The question is at which shear strain between [110] and [001] the band gap of BN (zinc blende) comes to 4.20 eV to within 0.01 eV. It is answered by calculations with PBEsol in VASP 6.6.1. Only the settings 0, +0.75, +1.5 and +2.25 % are available for the calculations.

At 0 % the first result is 4.28 eV. The first run used an end setting of the range and its result was too high, so only settings on one side remain. The next is +0.75 %, which gives 4.26 eV. The step went in the right direction but not far enough, so the next run is at +1.5 %, further on. It gives 4.23 eV. Estimate (straight line through the last two runs): about +2.25 %. Next run at +2.25 %, nearest available. Result: 4.20 eV. With this result inside the tolerance, the search is concluded.